Si3Ge5 (P3m1): volume per atom against biaxial strain in the (0001) plane

The workflow varies the biaxial strain in the (0001) plane for Si3Ge5 (P3m1). It stops when the calculated volume per atom is within 0.060 Å³ of 22.863 Å³. All runs use PBE in GPAW 26.7.0. Only the settings 0, +1, +2 and +3 % are available for runs.

The starting setting is 0 %. The calculated value there is 22.504 Å³. The value so far is too low. Since stretching a crystal usually gives it more volume, the next setting is taken from the side this points to. That setting is +2 %. It gives 23.256 Å³. A linear estimate from the last two runs puts the target near +1.0 %. The closest setting that can be used is +1 %. It gives 22.877 Å³. The result is close enough to the target. The search finishes after three runs.